**Selection of films with (100) faces by electron affinity**

For 12 films with (100) faces, the electron affinity is calculated successively with PBEsol in VASP until one is found with a value of 4.01 eV, within 0.09 eV.

The table below lists the band gap of every candidate, taken from earlier calculations.

| candidate | crystal structure | film | band gap (eV) |
|---|---|---|---|
| K2PtH4(100) | I4/mmm | 11.4 Å | 2.5 |
| Al2Ga3Sb4As(100) | Imm2 | 4.3 Å | 0.8 |
| LiAlBr4(100) | Cmmm | 16.8 Å | 0.8 |
| In3As2P(100) | Imm2 | 4.3 Å | 1.6 |
| Zn4CdSe5(100) | I-4m2 | 8.1 Å | 1.7 |
| GeSnO4(100) | I-4m2 | 5.8 Å | 1.2 |
| Al3Ga2Sb5(100) | Imm2 | 8.7 Å | 0.6 |
| Cd5Te4Se(100) | I-4m2 | 6.8 Å | 1.3 |
| Na2MgCl4(100) | Pbam | 10.3 Å | 3.9 |
| InAlN2(100) | Pna2_1 | 5.7 Å | 1.3 |
| Ga3SbAs2(100) | C2 | 18.5 Å | 0.6 |
| Sc2GeTe4(100) | I-4m2 | 11.7 Å | 0.5 |

Among films with (100) faces, previous calculations indicate that a larger band gap generally accompanies a smaller electron affinity. The search is directed accordingly.

The first calculation concerns GeSnO4(100) and yields an electron affinity of 5.18 eV. This result is too high, so a crystal with a larger band gap is taken next: K2PtH4(100), whose band gap is 2.5 eV. It gives 2.41 eV. A linear estimate based on the last two calculations gives a band gap of approximately 1.7 eV. The search continues with Zn4CdSe5(100), whose band gap of 1.7 eV is the nearest available, and obtains 3.98 eV. This crystal is therefore the one sought, and the search concludes.